Screening crystals of four elements for a target density

From a set of 14 crystals of four elements, a crystal with a density of 3.359 g/cm³ is sought, with a tolerance of 0.300 g/cm³. The density is computed for one candidate at a time using PBEsol in VASP 6.6.1.

The following table lists the candidates and their known mean atomic mass.

\begin{tabular}{lr}
\hline
candidate & mean atomic mass (u) \\
\hline
Ga2SbAs2P (Cm) & 73.7 \\
HfW5CN5 (P3m1) & 98.3 \\
In2Au3Pd2Si3 (P2/m) & 111.8 \\
Cd6TeSe3S2 (P31m) & 91.9 \\
ZrTiNi2Sn2 (P-4m2) & 82.3 \\
ZrHfMoN3 (I4mm) & 67.9 \\
LaFeAs2O6 (R3m) & 44.1 \\
RbKAu2O4 (Amm2) & 72.8 \\
MgBe3Se2S2 (R3m) & 34.2 \\
BaSr5H3N3 (P31m) & 51.7 \\
VNiSiGe (Pmn2\_1) & 52.6 \\
KBa2Ta3O9 (P-3m1) & 66.7 \\
BaCo2CN (Fmmm) & 56.2 \\
KSr2AsBr2 (P-6m2) & 74.8 \\
\hline
\end{tabular}

Earlier results for crystals of four elements show that those with a higher mean atomic mass mostly have a higher density. This relation is used to guide the choice of candidates. The first calculation is carried out for RbKAu2O4 and yields a density of 5.902 g/cm³. As the result is too high, a candidate with a lower mean atomic mass is taken next. For VNiSiGe (52.6 u), the calculation gives 6.909 g/cm³. The outcome for VNiSiGe runs against the rule of thumb, as it moves away from the target. The mean atomic mass is therefore not a complete guide, and further candidates are considered. Being above the target, this result points to a crystal with a lower mean atomic mass. LaFeAs2O6, whose mean atomic mass is 44.1 u, gives 4.394 g/cm³. A linear estimate from the two most recent results puts the target near a mean atomic mass of 40.6 u. The nearest remaining candidate is MgBe3Se2S2 (34.2 u), which yields 3.247 g/cm³. This is the crystal that was sought, and the search concludes here.